To find which of 8 films that contain sodium reaches an electron affinity of 3.8 eV, to within 0.2 eV, the candidates go through PBEsol+D3(BJ) calculations in SIESTA one at a time. Before these calculations, the crystal structures were relaxed with PBEsol. From earlier calculations, the band gap of each candidate is already known:

| candidate | crystal structure | film | band gap (eV) |
|---|---|---|---|
| NaAlO2(11-20) | R-3m | 4.3 Å | 2.4 |
| Rb2Na3I5(110) | – | 11 Å, Rb at the surface | 3.7 |
| Na2HF(110) | P4/mmm | 9.4 Å | 3.9 |
| NaI(110) | – | 11 Å, Na at the surface | 3.4 |
| Na3Ag2I5(110) | – | 11 Å, Ag at the surface | 1.9 |
| NaAgO2(100) | C2/m | 5.6 Å | 0.6 |
| Na3Li2I5(110) | – | 11 Å, Li at the surface | 3.2 |
| Na3AlGeSe(010) | Ima2 | 20.6 Å | 0.5 |

Within films that contain sodium, earlier results link a larger band gap to a smaller electron affinity in most cases. That link steers the choice.

1. Calculated first, NaI(110) yields an electron affinity of 2.0 eV.
2. The result lies below the target. We move to a crystal with a smaller band gap, Na3Ag2I5(110) (1.9 eV), and get 4.3 eV.
3. If the last two results are joined by a straight line, the target falls at a band gap of roughly 2.2 eV. Of the remaining crystals, NaAlO2(11-20) (2.4 eV) is nearest, and it yields 2.3 eV.

After three runs, the search stops here. The pattern in the data, together with the rule behind the search, places the wanted band gap somewhere between 1.9 eV and 2.4 eV. None of the remaining candidates lies in that interval, and the best result so far is 4.3 eV, for Na3Ag2I5(110).